The question was which of 9 crystals of space group I-42d that contain phosphorus has an effective hole mass of 0.13 mₑ, within 0.01 mₑ. I calculated the effective hole mass one candidate at a time with PBE in GPAW. I have listed the band gap for every candidate below, as known from earlier calculations.

| candidate | band gap (eV) |
|---|---|
| MgSiP2 | 1.4 |
| ZnGeP2 | 1.1 |
| ZnSnP2 | 0.7 |
| CdSiP2 | 1.4 |
| MgSnP2 | 1.2 |
| AgPN2 | 1.9 |
| CdGeP2 | 0.6 |
| ZnSiP2 | 1.4 |
| MgGeP2 | 1.5 |

To choose, I relied on what earlier results show for crystals of space group I-42d that contain phosphorus: where the band gap is larger, the effective hole mass is mostly larger too.

First up was ZnGeP2, with a result of 0.18 mₑ. That is too high, so the next candidate needed a smaller band gap: ZnSnP2, with 0.7 eV. It gave 0.14 mₑ. Since this is within the tolerance, this crystal is the answer, found after two runs.